**Strain along [110] under uniaxial stress and the band gap of ZrO2 (P4_2/nmc)**

This section determines the strain along [110] under uniaxial stress at which ZrO2 (P4_2/nmc) has a band gap of 3.798 eV, within 0.020 eV, using LDA in SIESTA 5.4.2. For this search, the permitted settings are 0, +1, +2 and +3 % and no others.

A first run at 0 % results in 3.898 eV. A value that is too high, from a first run at an extreme setting, leaves settings on one side only. Next in line was +2 %, which gave 3.702 eV.

According to a straight line through the last two runs, about +1.0 % should meet the target. The run at +1 %, the closest setting, gives 3.803 eV. This lies within the tolerance, and the search ends here.